# Selection by density of states near the Fermi level within crystals of space group P4/mmm that contain nickel

Which of 8 crystals of space group P4/mmm that contain nickel has a density of states near the Fermi level of 0.66 states/eV per atom, to within 0.02 states/eV per atom? To answer this, candidates are calculated one after another with TPSS, using VASP. Prior to these calculations, the crystal structures had been relaxed with PBEsol. The search can draw on the mean atomic mass, which is known for each candidate and listed below.

| candidate | mean atomic mass (u) |
|---|---|
| Fe6NiPt | 74 |
| Al4NiCuW2 | 75 |
| NiAg | 83 |
| MnFeNi6 | 58 |
| Fe2CoNi | 57 |
| Al3GaNi4 | 48 |
| FeNi | 57 |
| ZnAl3Ni4 | 48 |

Within crystals of space group P4/mmm that contain nickel, earlier results suggest that the density of states near the Fermi level is mostly higher where the mean atomic mass is higher. The candidates are chosen with this in mind. The first candidate is Al4NiCuW2, whose density of states near the Fermi level comes out as 0.82 states/eV per atom. As the value is too high, the search moved to a lower mean atomic mass, taking MnFeNi6 (58 u). The outcome was 0.66 states/eV per atom. This identifies the crystal sought, and no further candidates need to be examined.